Calculations with PBEsol0 in PySCF are performed on one candidate at a time to find which of 11 crystals that contain sulfur has a band gap of 1.3 eV, within 0.1 eV. Prior to these calculations, the structures were relaxed with PBEsol. Each candidate's mean atomic mass, already known, is given in the table below.

```
candidate    structure  mean atomic mass (u)
Cd2SeS          P6_3mc                  84.0
Pb3SeS2          P-3m1                 127.4
KAuS              Cmcm                  89.4
HgPbTeS            R3m                 141.9
BaSn2PbS4         C2/m                  88.8
Cd3HgTe2SeS       P3m1                 113.0
TaCu3S4          P-43m                  62.5
AuCSN           P6_3mc                  63.8
Cd3HgTe2S2        P3m1                 107.1
CuCSN           P6_3mc                  30.4
ZnCd3S4          P-4m2                  66.4
```

For crystals that contain sulfur, it is known from earlier results that the band gap is mostly smaller where the mean atomic mass is higher. This relation served as a guide in the search. The search is begun with KAuS, giving 3.3 eV. The result lies above the target. Accordingly, HgPbTeS, whose mean atomic mass of 141.9 u is higher, is calculated next and gives 0.7 eV. The last two results, joined by a straight line, indicate a mean atomic mass of approximately 129.8 u. The candidate closest to this, Pb3SeS2 (127.4 u), gives 1.3 eV. The search ends with Pb3SeS2, whose value of 1.3 eV satisfies the target, after three runs.